**Selecting from crystals of space group P-4m2 by band gap**

Using PBE0 in VASP 6.6.1, the band gap is calculated for candidates from 11 crystals of space group P-4m2 in turn until one lies within 0.080 eV of 2.381 eV. The calculations use geometries relaxed earlier with PBEsol.

The following table gives the known mean atomic mass of each candidate.

| candidate | mean atomic mass (u) |
|---|---|
| NaLiHgTe2 | 97.1 |
| ScZnAlC2 | 32.3 |
| Na3Ag3I2O2 | 67.8 |
| GaIn2Cu3Se6 | 80.3 |
| AlGaBi2 | 128.7 |
| TiSi3C4 | 22.5 |
| LuYNi2Sb2 | 104.1 |
| Li2Al2SiGe | 28.1 |
| CuAgCl2 | 60.6 |
| InAlN2 | 42.5 |
| ZrTiNi2Sn2 | 82.3 |

The candidates are crystals of space group P-4m2. For such crystals of space group P-4m2, earlier results link a higher mean atomic mass with a smaller band gap in most cases. The choice relies on this link. The search starts with GaIn2Cu3Se6, which gives 1.451 eV. The result is too low, so the next candidate has a lower mean atomic mass: InAlN2, at 42.5 u. It gives 3.004 eV. On a linear estimate, the target corresponds to a mean atomic mass of about 57.7 u. Among the candidates not yet tried, CuAgCl2 is closest with 60.6 u. Its result is 2.791 eV. The value exceeds the target, so the search moves to a higher mean atomic mass. Na3Ag3I2O2, at 67.8 u, gives 2.434 eV. With this result the target of 2.381 eV is met, and the search stops after four runs.